For CaCu5 (P6/mmm), the share of Cu replaced by Pt that gives a lattice parameter a of 5.274 Å, within 0.020 Å, is sought with PET-OMAD-S calculations in UPET. Only the settings 0, 20, 60 and 100 % are available for runs.

The search starts at 100 % and gets 5.311 Å.

The first run used the extreme setting and gave a value that is too high, so only settings on one side remain. The next is 60 %, which gives 5.208 Å.

No available setting hits 5.274 Å. The results for the neighbours 60 % and 100 % bracket it without either falling within tolerance. The best is 100 % at 5.311 Å. Linear interpolation estimates about 86 %.